### Picking one of the crystals of space group Fm-3m by its volume per atom

Which crystal should we pick? The candidates are 10 crystals of space group Fm-3m. The goal is a volume per atom of 9.98 Å³, within 0.40 Å³. We compute the volume per atom of each candidate separately, with PBE+U in VASP.

The mean atomic mass needs no new calculation. Here are the known values for all candidates.

```
candidate  mean atomic mass (u)
Rb2MnAgF6                  44.8
Rb3GdF6                    52.8
MnCd6O8                    57.2
Rb2NiAgF6                  45.1
Ba2MnCrO6                  47.8
CsTl2FeF6                  71.2
Sr2VRhO6                   42.5
Co6NiO8                    36.0
MnNi6O8                    35.7
Sr2TaNiO6                  51.1
```

Among crystals of space group Fm-3m, a higher mean atomic mass mostly goes with a larger volume per atom. This guides our choice.

Our first calculation is for Rb3GdF6. It gives 23.52 Å³.

Above the target, so the next candidate should have a lower mean atomic mass. MnNi6O8, at 35.7 u, gives 9.89 Å³.

So this is the crystal that matches the target of 9.98 Å³. The search ends.